Search for a target elastic constant C11 among crystals of space group P4/mmm

This section searches 8 crystals of space group P4/mmm for one whose elastic constant C11 is 113 GPa, within 7 GPa. Each candidate is calculated separately with SevenNet-l3i5 in SevenNet 0.13.0. The table below lists the mean nearest-neighbour distance of each candidate as obtained in earlier calculations.

| candidate | mean nearest-neighbour distance (Å) |
|---|---|
| KLaHf2Se6 | 2.8014 |
| Sr2TaFeO6 | 2.1279 |
| Co7Cu | 2.4747 |
| Ba2AlSbO6 | 2.1583 |
| Mn2CoPt | 2.5666 |
| RbLaHf2O6 | 2.2298 |
| Mg3Ag2P2Se | 2.6949 |
| NaLaSi2O6 | 1.9537 |

Among crystals of space group P4/mmm, earlier calculations indicate that those with a larger mean nearest-neighbour distance generally have a lower elastic constant C11, and the selection was made on this basis.

The first candidate is Mn2CoPt, with a calculated elastic constant C11 of 243 GPa. To lower the result, a candidate with a larger mean nearest-neighbour distance is selected: KLaHf2Se6 (2.8014 Å), giving 117 GPa. As the result lies within the tolerance, the search ended with this crystal.